The problem is to find the shear strain between [001] and [110] at which the mean nearest-neighbour distance of CoGe (P2_13) reaches 2.3635 Å, within 0.0004 Å. Calculations with PBEsol in GPAW 26.7.0 are used to answer it. Calculations are available only at the following settings: 0, +1.8, +3.6 and +5.4 %.

The calculation at +5.4 %, our starting point, gives 2.3537 Å.

The first run was placed at one end of the range of settings, and its result came out too low. Only settings on one side are left to try, so the search moves to +3.6 %, which gives 2.3595 Å.

Drawing a straight line through the two most recent points, we expect the target at roughly +2.4 %. The closest setting we can use is +1.8 %. It gives 2.3637 Å.

The result is within the tolerance, so the target of 2.3635 Å is met and no further runs are needed.